We determine the biaxial strain in the (0001) plane at which the strain normal to the plane of SrCN2 (R-3m) reaches −0.55 % to within 0.10 %, using PBEsol calculations performed with VASP. The available runs are restricted to settings of -1.6, -0.8, +0.8 and +1.6 %.

We begin at −0.8 %, which gives 0.53 %. The current value is too high. As a crystal that is stretched in a plane usually gets thinner across it, the appropriate next setting is +1.6 %, for which the calculation returned −1.05 %. A linear estimate from the last two runs gives about +0.84 %. The nearest setting that can be used is +0.8 %, yielding −0.53 %. The value thus meets the target of −0.55 % within the stated tolerance, and the search ends here after three runs.